Question: at which pressure does the mean nearest-neighbour distance of NaInCl4 (R-3m) reach 2.5610 Å, within 0.0040 Å? We answer it with calculations using PBE+D3(BJ) in CP2K 2026.2. The available settings are 0, 1.5, 3 and 4.5 GPa. There are no runs at any other setting.

The first run is at 0 GPa and gives 2.6512 Å. We know that pressure usually brings the atoms closer together. With the current value too high, that points to 3 GPa, and the run there gives 2.5894 Å.

Draw a straight line through the last two points: it hits the target near 4.4 GPa. We take 4.5 GPa, the closest setting, and get 2.5633 Å. This lies within the tolerance of the target, and the search is done.